The aim is to find the pressure at which the mean nearest-neighbour distance of HfTiO4 (I-4m2) comes to 1.943 Å, within 0.003 Å, using LDA calculations in VASP. Calculations can be carried out only at the following settings: 0, 5, 10 and 20 GPa.

The search starts at 5 GPa, which gives 1.948 Å. It is known that pressure usually brings the atoms closer together. With the current value too high, the search moves to 20 GPa, and the run returns 1.913 Å. With the target between the values at 5 GPa and 20 GPa, the next setting is 10 GPa, in between. The result is 1.935 Å. The search ends without a match. Settings 5 GPa and 10 GPa are neighbours, and their results bracket the target of 1.943 Å, yet both fall outside the tolerance. Of the two, 5 GPa comes closest at 1.948 Å. Linear interpolation places the target at about 6.9 GPa.